# Picking a crystal with a given maximum zone-centre phonon frequency without LO shift from crystals that contain vanadium

We are looking for a crystal among 16 crystals that contain vanadium with a maximum zone-centre phonon frequency without LO shift of 398 cm⁻¹, give or take 20 cm⁻¹. Each candidate is calculated in turn with PET-OMat-S in UPET. Known mean atomic mass of the candidates:

| candidate | structure | mean atomic mass (u) |
|---|---|---|
| HfVNi4 | Pmmn | 77 |
| VMnB | Fmmm | 39 |
| VMoB2 | Amm2 | 42 |
| TaVN2 | P3m1 | 65 |
| TiV2C | Cmcm | 40 |
| VGaCu2Se4 | I-4 | 70 |
| TiTa2VSi4 | P2/m | 72 |
| VPbSbN | P3m1 | 98 |
| HfTa2VO8 | C222 | 60 |
| Ti3VO8 | P-4m2 | 27 |
| VPd2PtSi4 | Pm | 71 |
| ZrHfV4N6 | C2/m | 46 |
| VCo4Ru5 | P4/mmm | 79 |
| V2NiPdSi2 | R3m | 54 |
| Ca3VBiO7 | I4mm | 41 |
| VGeO4 | Cmmm | 31 |

The choice is guided by a trend seen in earlier results for crystals that contain vanadium: the ones with a higher mean atomic mass mostly have a lower maximum zone-centre phonon frequency without LO shift.

The first candidate, VMoB2, gives 708 cm⁻¹.

That is too high. The next candidate, TiTa2VSi4, has a higher mean atomic mass (72 u) and gives 397 cm⁻¹.

The result falls inside the tolerance, so this crystal is the one we were after.